# Identifying a crystal with a specified ionisation energy among films that contain zinc

Among 13 films that contain zinc, one with an ionisation energy of 6.193 eV within 0.100 eV is sought. Each candidate is calculated separately using r2SCAN in VASP 6.6.1. From earlier calculations, the band gap of each candidate is known. The values are given in the following table.

```
candidate	crystal structure	film	band gap (eV)
ZnSe(10-10)	wurtzite	7.0 Å	2.374
ZnCd2Te2Se(010)	Imm2	8.8 Å	1.551
ZnO(110)	P4_2/mnm	13.7 Å	1.417
CdZnS2(11-20)	R3m	9.9 Å	2.342
Zn2Cd2HgS5(11-20)	R3m	4.0 Å	2.481
ZnCdO2(11-20)	R3m	5.1 Å	1.321
ZnHg2Te3(010)	Imm2	20.6 Å	0.665
ZnSnAs2(110)	I-42d	10.3 Å	0.562
Zn2CdHg3Te6(010)	Cm	13.4 Å	1.270
Mg3ZnCd2Te6(010)	Cm	20.4 Å	2.130
ZnCd2Te3(100)	Imm2	6.7 Å	1.982
CaZnBiF(100)	P4/nmm	8.4 Å	0.363
NaZnSb(100)	P4/nmm	4.4 Å	0.739
```

Earlier results for films that contain zinc show that those with a larger band gap mostly have a higher ionisation energy. This was used to guide the choice. The first candidate is ZnCdO2(11-20), with an ionisation energy of 5.738 eV. Because the result is too low, ZnCd2Te2Se(010) is calculated next, as its band gap of 1.551 eV is larger. It gives 5.479 eV. The rule of thumb fails for ZnCd2Te2Se(010), whose result is further from the target. So the band gap is not the only relevant quantity. Since the value is too low, the next candidate should have a larger band gap. Mg3ZnCd2Te6(010) (2.130 eV) is chosen and gives 5.757 eV. The value is below the target, and Zn2Cd2HgS5(11-20), with a larger band gap of 2.481 eV, is tried next. It gives 6.167 eV. The result matches the target of 6.193 eV, so this is the crystal sought. The search took four runs.